The biaxial strain in the (110) plane at which CaMgFeH6 (F-43m) has a strain normal to the plane of −0.829 % (tolerance 0.090 %) is determined from a series of PBEsol calculations with VASP. Calculations are available only at -1.5, -0.75, +0.75 and +1.5 %.

The search begins at −1.5 % with a result of 0.886 %. The result is too high. The next setting, +0.75 %, was taken on the side indicated by the fact that a crystal that is stretched in a plane usually gets thinner across it. It gave −0.415 %. A straight line through the last two runs reaches the target at about +1.47 %. The nearest available setting is +1.5 %, which gives −0.816 %. At +1.5 %, with −0.816 %, the target of −0.829 % is met after three runs.